For LiZr (P4/nmm), which share of Zr replaced by Ti gives a mean nearest-neighbour distance of 2.827 Å, within 0.010 Å? Each run is a PW91 calculation in SIESTA 5.4.2. Runs can be made only at 0, 25, 50, 75 and 100 %. Settings in between cannot be run.

A first calculation at 50 % yields 2.926 Å. Too high. A single run cannot tell which way to go. The next run is at 25 %: 2.987 Å. Draw a straight line through the last two results. It meets the target at roughly 91 %. Next run: 100 %, giving 2.795 Å. The target falls between the runs at 50 % and 100 %. Next: 75 %, with 2.868 Å. Neighbouring settings 75 % and 100 % bracket the target 2.827 Å. Both results miss the tolerance. So no available setting works. The nearest result belongs to 100 %: 2.795 Å. Interpolating linearly gives about 89 %.

The following table gives each run in the order it was made.

| share replaced (%) | mean nearest-neighbour distance (Å) |
|---|---|
| 50 | 2.926 |
| 25 | 2.987 |
| 100 | 2.795 |
| 75 | 2.868 |